This section looks for a crystal among 10 crystals that contain bromine whose maximum zone-centre phonon frequency without LO shift is 285 cm⁻¹, within 7 cm⁻¹. Candidates are calculated one after another with r2SCAN in the unnamed plane-wave code.

The mean atomic mass is already known for every candidate and is listed below.

| candidate | structure | mean atomic mass (u) |
|---|---|---|
| InSb2BrO4 | P4/mmm | 62.8 |
| CsGeBr3 | Pnma | 89.1 |
| Cs2LiLaBr6 | Fm-3m | 89.1 |
| Cs2ZrBr6 | Fm-3m | 92.9 |
| CsPbBr3 | Pnma | 116.0 |
| CsSrBr3 | Pnma | 92.0 |
| CdSbS2Br | C2/m | 75.6 |
| LiCuIBr | P3m1 | 69.3 |
| CsCaBr3 | P6_3/mmc | 82.5 |
| Cs2BrF | R-3m | 91.2 |

Guided by earlier results for crystals that contain bromine, the search assumes that a higher mean atomic mass mostly means a lower maximum zone-centre phonon frequency without LO shift.

The first candidate is CsGeBr3, and its maximum zone-centre phonon frequency without LO shift comes out as 211 cm⁻¹. That is too low, so a crystal with a lower mean atomic mass comes next: CsCaBr3, with 82.5 u. It gives 282 cm⁻¹. Here the search is complete. This is the crystal that matches 285 cm⁻¹.